At which biaxial strain in the (0001) plane does the band gap of Ga3In9TeSe6S5 (P31m) reach 2.6 eV, within 0.1 eV? We answer this with PBE0@PBE calculations in GPAW. Before the calculations, the structures were relaxed with PBE+D3(BJ). Calculations exist for -3, -2, -1 and 0 % and for no other settings.

Starting at 0 % yields 1.9 eV. The first run used an end setting and gave a value that was too low. Only settings on one side remain. The next is -1 %, which gives 2.2 eV. A linear estimate from the last two runs points to about -2.3 %. We run the nearest setting, -2 %, and get 2.4 eV. The linear estimate is about -3.0 %. We use -3 %, the nearest setting, and obtain 2.6 eV. The result meets the tolerance. We stop here.